Goal: the thickness of a film with (110) faces that brings the electron affinity of MgO (zinc blende) to 2.207 eV, within 0.008 eV. Each run is a calculation with r2SCAN in VASP 6.6.1. Runs are possible only at the following settings: 6.5, 11.4, 16.3 and 21.2 Å.

At 16.3 Å the result is 2.172 eV.

That is too low. With one run it is not yet clear which way to go, so a second run is made at 11.4 Å. It gives 2.209 eV. This meets the target of 2.207 eV within the tolerance, which ends the search.